The strain along [010] under uniaxial stress at which the volume per atom of SrCa3Si8 (C222) reaches 20.494 Å³ within 0.010 Å³ is sought. It is determined by PBEsol calculations with GPAW. Results can be obtained at -3.6, -2.4, -1.2 and 0 % and at no intermediate or additional settings.

Starting at 0 %, the result is 20.727 Å³. It is known that stretching a crystal usually gives it more volume. With the current value too high, −2.4 % was therefore chosen next, and 20.575 Å³ was obtained. The linear estimate based on the last two runs is −3.7 %. Taking the nearest available setting, −3.6 %, yields 20.494 Å³. This is within the tolerance, and the search ends.